Calculations with PBEsol in the unnamed plane-wave code are used to find the biaxial strain in the (001) plane at which MnGaCu2Te4 (I-4) has a strain normal to the plane of -1.2 %, within 0.2 %. Runs are available only at the following settings: -1.6, -0.8, +0.8 and +1.6 %.

Starting at -0.8 %, the run returns 1.1 %. The current value is too high. Since a crystal that is stretched in a plane usually gets thinner across it, the next run uses +0.8 %, which gives -1.2 %. The run at +0.8 %, with -1.2 %, meets the target of -1.2 %. In total the search needed two runs.